Here is a search problem. Which of these 12 crystals of space group P-4m2 has a volume per atom of 23.4 Å³ to within 0.7 Å³? We answer it with VASP at the PBE level, one candidate after another. To guide the choice, we use the mean atomic mass, which is known for all candidates:

| candidate | mean atomic mass (u) |
|---|---|
| Be3Sb2 | 54.1 |
| ZnGeAs2 | 72.0 |
| GaB3As4 | 50.2 |
| Be3Se2O | 33.5 |
| WCl2F4 | 47.2 |
| Ba3Bi2 | 166.0 |
| Al2BN3 | 17.8 |
| Zr2Si3 | 53.3 |
| PdPtSe2 | 114.9 |
| Si2B3 | 17.7 |
| BeGeSb2 | 81.3 |
| Zn3In4O | 83.9 |

This trend holds for crystals of space group P-4m2 in earlier results: a higher mean atomic mass mostly comes with a larger volume per atom. It helps us decide which candidate to try. Starting with GaB3As4, we get 16.1 Å³. Since the result is too low, BeGeSb2 comes next. Its mean atomic mass of 81.3 u is higher. The calculation gives 26.4 Å³. A linear estimate from the last two results suggests a mean atomic mass of roughly 72.2 u. We take ZnGeAs2, whose mean atomic mass of 72.0 u is nearest, and get 23.6 Å³. So this crystal is the one we were looking for.